# Finding a suitable ionisation energy among films that contain sulfur

This example searches 10 films that contain sulfur for an ionisation energy of 5.9 eV, within 0.1 eV. Using VASP 6.6.1 with PBEsol, we calculate the candidates one by one.

Earlier calculations already give the mean nearest-neighbour distance of each candidate, as listed in the table below.

| candidate | crystal structure | film | mean nearest-neighbour distance (Å) |
|---|---|---|---|
| SiS2(110) | I-42d | 11.4 Å | 2.093 |
| NaSnS2(11-20) | R-3m | 7.7 Å | 2.584 |
| MgZnSeS(11-20) | R3m | 6.0 Å | 2.355 |
| InAgS2(11-20) | P3m1 | 8.2 Å | 2.432 |
| InS(001) | Pnnm | 3.9 Å | 2.521 |
| TiAg4S4(100) | I-42m | 11.8 Å | 2.357 |
| NaBiS2(010) | Fdd2 | 11.6 Å | 2.683 |
| LiGaS2(11-20) | – | 8 Å, S at the surface | 2.230 |
| MgCdS2(11-20) | P3m1 | 6.1 Å | 2.418 |
| PbS(11-20) | P6_3mc | 4.1 Å | 2.687 |

Earlier results for films that contain sulfur show that those with a larger mean nearest-neighbour distance mostly have a lower ionisation energy, and this guides the choice of candidates. The first candidate is NaSnS2(11-20), with an ionisation energy of 4.9 eV. As the value falls short of the target, a crystal with a smaller mean nearest-neighbour distance is chosen next. This is LiGaS2(11-20), at 2.230 Å, and the result is 6.1 eV. Joining the last two results with a straight line points to a mean nearest-neighbour distance near 2.289 Å. The closest remaining candidate is MgZnSeS(11-20), at 2.355 Å, which yields 5.9 eV. Since the result lies within the tolerance of the target, this is the crystal we were searching for.